Finding a crystal with a chosen elastic constant C33 among crystals that contain hafnium

We look for a crystal with an elastic constant C33 of 408.32 GPa, give or take 20.00 GPa, among 13 crystals that contain hafnium. Each candidate is calculated in turn with PET-OMat-S in UPET. We start from results that are already available. Earlier calculations give the following values of volume per atom for the candidates.

\begin{tabular}{lr}
\hline
candidate & volume per atom (Å³) \\
\hline
Hf2MoC3 (P6\_3mc) & 14.7 \\
HfO2 (I4/m) & 14.6 \\
Hf5NbCN5 (P3m1) & 11.7 \\
Hf4TiNbN6 (P3m1) & 11.2 \\
HfNbCrN3 (P3m1) & 10.5 \\
ZrHfTaN3 (P-3m1) & 11.5 \\
HfSi2C3 (I-4m2) & 12.3 \\
ZrHf2W3N6 (P-6) & 11.8 \\
Hf4TiSi2GeO16 (P-4m2) & 11.5 \\
HfCrC2 (P4/mmm) & 10.9 \\
HfAlCu2 (P4mm) & 15.1 \\
HfWN2 (P-3m1) & 11.0 \\
Hf2Nb3N5 (P-6m2) & 11.4 \\
\hline
\end{tabular}

In crystals that contain hafnium, as earlier results show, the elastic constant C33 mostly decreases as the volume per atom becomes larger. This served as our guide in the search. The first candidate is HfCrC2, and its elastic constant C33 comes out as 491.82 GPa. The result is above the target. We therefore pick Hf5NbCN5, whose volume per atom is larger at 11.7 Å³, and obtain 405.13 GPa. This is the crystal we were looking for, so the search ends here.